Matching a desired substitution energy within arsenic-doped crystals that contain carbon

Which of 11 arsenic-doped crystals that contain carbon has a substitution energy of 1.4 eV, within 0.2 eV? To answer this, the substitution energy is calculated candidate by candidate at the r2SCAN level using VASP.

Previously computed values of the distance to the site's neighbours are collected for all candidates in the following table.

| candidate | crystal structure | defect | mean distance to neighbours (Å) |
|---|---|---|---|
| Si7Ge2C3 | Cm | As-doped, cell of 36 atoms | 2.3677 |
| GeSiC2 | P-4m2 | As-doped, cell of 32 atoms | 2.2389 |
| MoSiC | I4mm | As-doped, cell of 27 atoms | 2.6285 |
| Si3C | R3m | As-doped, cell of 28 atoms | 2.4177 |
| MoSiC2 | P6_3mc | As-doped, cell of 32 atoms | 2.4592 |
| SiCO4 | I4_1md | As-doped, cell of 24 atoms | 1.7147 |
| Ti2CN | I4_1/amd | As-doped, cell of 32 atoms | 2.3444 |
| Si3Ge2C | P3m1 | As-doped, cell of 24 atoms | 2.3606 |
| Si4Ge2SnC3 | P3m1 | As-doped, cell of 30 atoms | 2.3078 |
| Si5Ge2SnC4 | R3 | As-doped, cell of 24 atoms | 2.3485 |
| Si7C | R3 | As-doped, cell of 32 atoms | 2.4339 |

Earlier results for arsenic-doped crystals that contain carbon indicate that those with a larger distance to the site's neighbours mostly have a lower substitution energy, and this trend guides the choice of candidates. The search starts with As-doped SiCO4, yielding 7.8 eV. Since the result lies above the target, the next candidate should have a larger distance to the site's neighbours. The choice is As-doped GeSiC2 (2.2389 Å), giving 3.5 eV. A linear estimate based on the two latest results gives a distance to the site's neighbours of about 2.4949 Å. The closest remaining crystal, As-doped MoSiC2 (2.4592 Å), yields -0.4 eV. Joining the two most recent results with a straight line indicates a distance to the site's neighbours of roughly 2.3575 Å. As-doped Si3Ge2C, at 2.3606 Å, is the closest remaining choice and returns -0.1 eV. Since the result lies below the target, the next candidate should have a smaller distance to the site's neighbours. The choice is As-doped Si4Ge2SnC3 (2.3078 Å), giving 1.3 eV. After five runs, As-doped Si4Ge2SnC3 is found to give 1.3 eV, within tolerance of the target.